For AlAs (zinc blende), we look for the thickness of a film with (110) faces that gives a mean nearest-neighbour distance of 2.414 Å within 0.003 Å, using PBE calculations in VASP 6.6.1. We restrict the calculations to the settings 4.1, 8.1, 12.2 and 16.2 Å, since the setup admits no others.

At 16.2 Å, the first calculation yields 2.468 Å. An extreme setting opens the search, and its result exceeds the target. The remaining candidates therefore all lie on one side. The protocol now runs 12.2 Å and records 2.464 Å. Not far enough yet. The next run goes on to 8.1 Å and returns 2.456 Å. We keep the direction and extend it to 4.1 Å. The result is 2.414 Å. This is close enough to the target of 2.414 Å, and the protocol ends after four runs.